Which of 10 films with (110) faces has a work function of 2.0 eV, within 0.1 eV? Runs with AM05 in SIESTA test one candidate at a time. Earlier calculations give the mean nearest-neighbour distance of each candidate. The table lists them.

| candidate | crystal structure | film | mean nearest-neighbour distance (Å) |
|---|---|---|---|
| Li2GaPd4Sn(110) | – | 9 Å, Ga at the surface | 2.573 |
| VNi2SiGe2(110) | – | 8 Å, V at the surface | 2.338 |
| ZnSnSb2(110) | I-42d | 6.6 Å | 2.701 |
| InP(110) | – | 8 Å, In at the surface | 2.626 |
| Li2HfPd4Sn(110) | – | 9 Å, Hf at the surface | 2.631 |
| La2MgCd(110) | – | 11 Å, Mg at the surface | 3.294 |
| TiFe(110) | – | 12 Å, Fe at the surface | 2.474 |
| Ti3ZnFe2(110) | – | 12 Å, Zn at the surface | 2.510 |
| La2CdHg(110) | – | 11 Å, Hg at the surface | 3.217 |
| LaCd(110) | – | 11 Å, Cd at the surface | 3.266 |

For films with (110) faces, earlier results link mean nearest-neighbour distance and work function. A larger mean nearest-neighbour distance mostly comes with a smaller work function. The choice below follows this. Start with VNi2SiGe2(110). The run gives 4.1 eV. The result is too high. Next is a crystal with a larger mean nearest-neighbour distance: La2CdHg(110), with 3.217 Å. It gives 2.0 eV. It matches 2.0 eV within the tolerance. The search ends with this crystal.